### Search over biaxial strain in the (001) plane for the volume per atom of TiWSi4 (Amm2)

At which biaxial strain in the (001) plane does the volume per atom of TiWSi4 (Amm2) reach 13.546 Å³, within 0.020 Å³? Calculations with PBEsol in GPAW answer this. The data set covers -3.6, -2.4, -1.2 and 0 % and no other settings.

Run 1 is at -1.2 %. The result is 13.656 Å³. The current value is too high. The next setting is -3.6 %, because stretching a crystal usually gives it more volume. The result is 13.455 Å³. By a straight line through the last two points, the target lies at about -2.5 %. Nearest setting: -2.4 %. Result: 13.533 Å³. This is close enough to 13.546 Å³. The search is complete.